**Picking a crystal by its mean nearest-neighbour distance among crystals of three elements**

We search 13 crystals of three elements for a mean nearest-neighbour distance of 2.8269 Å, within 0.0300 Å, calculating one candidate after another with PBEsol in VASP 6.6.1.

This table gives the known mean atomic mass for every candidate.

```
candidate  structure  mean atomic mass (u)
LiGaGe        P6_3mc                    50
Cd2HgTe3        Imm2                   135
Zr3Hf2S10     I4/mmm                    63
HfVO4         P4/mmm                    49
V5W2N7         P-6m2                    51
AlGaRu          Fdd2                    66
TiSn3O8         Immm                    44
TiMoS3        P2_1/m                    48
RbIBr2        P4/mmm                    93
Sr2IrO4       I4/mmm                    62
GaCuI4           I-4                   107
ScCoH2          Pmmm                    26
Ti3RuOs2       P-3m1                   104
```

Among crystals of three elements, a higher mean atomic mass has mostly gone with a larger mean nearest-neighbour distance in earlier results. That guides which candidate we try.

The first calculation, for HfVO4, gives a mean nearest-neighbour distance of 2.0899 Å. Too low, which points to a higher mean atomic mass. GaCuI4, at 107 u, gives 2.5726 Å. That is too low, so the next pick has a higher mean atomic mass: Cd2HgTe3, at 135 u. It gives 2.8133 Å. So this crystal is the one we were looking for.